Which of 8 films with (110) faces has an ionisation energy of 4.360 eV, within 0.060 eV? The ionisation energy is calculated with PBE in PySCF 2.15.1 for one candidate at a time. The crystal structures had been relaxed beforehand with PBEsol.

From earlier calculations, the band gaps of the candidates are as follows.

```
candidate   crystal structure                     film  band gap (eV)
PbSe(110)           rock salt                    8.7 Å          1.058
InAs(110)         zinc blende                    4.3 Å          1.554
VGaS4(110)               Cmcm                    5.6 Å          0.904
AlP(110)          zinc blende                   15.5 Å          1.221
LaSb(110)           rock salt                    4.6 Å          0.690
ZnS(110)          zinc blende                    3.8 Å          2.897
GaSb(110)         zinc blende                    8.6 Å          0.546
InN(110)                    –  11 Å, In at the surface          0.453
```

Since earlier results for films with (110) faces mostly pair a larger band gap with a higher ionisation energy, the candidates are chosen accordingly. The first candidate is LaSb(110), whose ionisation energy comes out as 3.874 eV. This is too low, so a crystal with a larger band gap comes next: AlP(110), with a band gap of 1.221 eV. It gives 5.755 eV. The last two results, joined by a straight line, point to a band gap of about 0.827 eV. The next candidate is VGaS4(110), whose band gap of 0.904 eV comes closest, and it gives 4.631 eV. After three runs, the search closes without a crystal of the required kind. The rule applied throughout, together with the values obtained, points to a band gap between 0.690 eV and 0.904 eV, yet no remaining candidate lies in that range. Of the computed crystals, VGaS4(110) comes nearest, with 4.631 eV.